Here the maximum zone-centre phonon frequency without LO shift of AlGa3 (I4/mmm) should come out at 188 cm⁻¹, within 7 cm⁻¹. The unknown is the pressure. We search for it with PET-OMat-S runs in UPET. Bear in mind that the runs are limited to 0, 4, 8 and 16 GPa.

We start at 16 GPa. The result is 270 cm⁻¹. Starting at an extreme setting gave a value that was too high. Only one direction is now open. The next run uses 8 GPa and returns 231 cm⁻¹. A linear estimate from the last two points puts the target near −0.8 GPa. We run at 0 GPa, the closest setting on offer, and get 175 cm⁻¹. The target lies between the results at 0 GPa and 8 GPa. So the next run is at 4 GPa, between the two. It gives 208 cm⁻¹. The search ends without a match. Results for the neighbouring settings 0 GPa and 4 GPa bracket 188 cm⁻¹, but neither is close enough. We keep 0 GPa, which gives 175 cm⁻¹. A straight line between them meets the target near 1.6 GPa.